Searching among crystals that contain scandium for a crystal with a chosen density of states near the Fermi level

Calculations at the PBE level in FLEUR MaX-R8.1 are used here to find, one by one, which of 15 crystals that contain scandium has a density of states near the Fermi level of 0.371 states/eV per atom, within 0.040 states/eV per atom. The crystal structures used here had been relaxed beforehand with r2SCAN. The mean atomic mass is already known for each candidate and is listed below.

| candidate | mean atomic mass (u) |
|---|---|
| ScRuGe2 (Heusler) | 72.82 |
| ScCdGe (P6_3mc) | 76.67 |
| ScCd2Ru (Heusler) | 92.71 |
| ScAl2 (cubic Laves) | 32.97 |
| YScAl2As4 (I4/mmm) | 60.94 |
| ScAl2InAs4 (I4/mmm) | 64.18 |
| ScCu2 (I4/mmm) | 57.35 |
| ScZrInC (P-6m2) | 65.75 |
| Lu3Sc5Se (P-62m) | 92.07 |
| ScGa2Ru (Heusler) | 71.37 |
| Lu3Sc5Te (P-62m) | 97.48 |
| ScRuGe (P-62m) | 72.89 |
| ScZn2Ru (Heusler) | 69.20 |
| NaSc2AgTe2Se2 (P4/mmm) | 79.24 |
| ScN (rock salt) | 29.48 |

For crystals that contain scandium, earlier results indicate that density of states near the Fermi level is mostly higher where mean atomic mass is higher. The search uses this to pick candidates. The first candidate is Lu3Sc5Se, with a density of states near the Fermi level of 1.245 states/eV per atom. Since the result is too high, ScCu2 is chosen next for its lower mean atomic mass of 57.35 u, and it gives 0.399 states/eV per atom. The search is complete after two runs, since this crystal meets the target.